The aim is to establish, by PBE0@PBE calculations in GPAW, the thickness of a hydrogen-capped film with (110) faces at which the ionisation energy of SiGe (zinc blende) equals 5.26 eV to within 0.01 eV. Before these calculations, all structures had been relaxed using PBE. Calculations can only be run at the following settings: 6, 7.9, 9.9 and 11.9 Å.

We began at 7.9 Å, which gives 5.33 eV. That is too high. To establish the direction, a second run at 11.9 Å was made, giving 5.22 eV. With the target bracketed by 7.9 Å and 11.9 Å, the next run was made at 9.9 Å: 5.26 eV. This is within tolerance of the target, so the search ends after three runs.